So for ZnTe (wurtzite), we're looking for the biaxial strain in the (0001) plane where the mean nearest-neighbour distance comes out at 2.6842 Å, within 0.0005 Å. The runs are PBE, done in VASP 6.6.1. Runs are possible at -0.5, 0, +0.5 and +1 %. That's the full list.

The first run is at −0.5 %, and it gives 2.6669 Å. Right now we are too low. Here is the physics: stretching a crystal usually moves its atoms apart. That points to +0.5 %. The result is 2.6833 Å. The value moved toward the target but stopped short. So we try +1 %, further along. It gives 2.6845 Å. That does it. The value at +1 % is 2.6845 Å, within range of 2.6842 Å.